The question was at which pressure the band gap of MgF2 (rutile) would come to 13.19 eV, with a tolerance of 0.02 eV. Calculations with GLLB-SC in GPAW 26.7.0 were used to answer it. The geometries came from an earlier relaxation with r2SCAN. Runs were limited to 0, 2.5, 5, 7.5 and 10 GPa, and the answer was sought among these settings only.

At 2.5 GPa, the first calculation gave 12.93 eV. The value was below the target. Since a single run gave no direction, we tried 7.5 GPa next, which gave 13.18 eV. This met the requirement, and no further runs were made.